I want to find, among 11 crystals of space group Imm2, one with an effective hole mass of 0.153 mₑ, within 0.020 mₑ. I compute the candidates one after another with LDA in CP2K. The crystal structures were relaxed beforehand with PBEsol.

Known values of the minimum direct gap, from earlier calculations, for each candidate:

| candidate | minimum direct gap (eV) |
|---|---|
| Al3In2As5 | 0.8 |
| Si2GeSn3N8 | 1.0 |
| AlGaInN3 | 1.0 |
| YAlGaN3 | 1.5 |
| Zn3CdHgSe5 | 0.3 |
| AlGa2In2N5 | 0.9 |
| Al4InAs2P3 | 1.3 |
| Zn6CdO7 | 0.3 |
| Al4GaP5 | 1.5 |
| Mg2Hg3Te5 | 0.3 |
| MgZnHgTe3 | 0.7 |

Guide for the search: among crystals of space group Imm2, earlier results show that a larger minimum direct gap mostly comes with a larger effective hole mass. I begin with Mg2Hg3Te5 and obtain an effective hole mass of 0.085 mₑ. Since the result falls short of the target, I choose Al3In2As5, with a larger minimum direct gap of 0.8 eV. It yields 0.134 mₑ. This crystal is the one I was looking for, so the search ends here.